Finding the biaxial strain in the (001) plane that gives Sr2TiO4 (I4/mmm) its wanted effective hole mass

This search asks at which biaxial strain in the (001) plane Sr2TiO4 (I4/mmm) reaches an effective hole mass of 1.415 mₑ, within 0.008 mₑ. VASP with r2SCAN supplies the values. The available runs use -3, -2, -1 and 0 %, and nothing lies in between.

The search begins at -2 %, which gives 1.435 mₑ. We need a second point, because the value is too high and one run does not show the way. At 0 % we get 1.497 mₑ. A linear estimate gives about -2.6 %. Since -3 % is the nearest available setting, we run it and get 1.394 mₑ. The target of 1.415 mₑ lies between the results for -3 % and -2 %, two neighbouring settings, but neither result falls within the tolerance. The closest is -2 %, with 1.435 mₑ. A straight line between the two results reaches the target at about -2.5 %.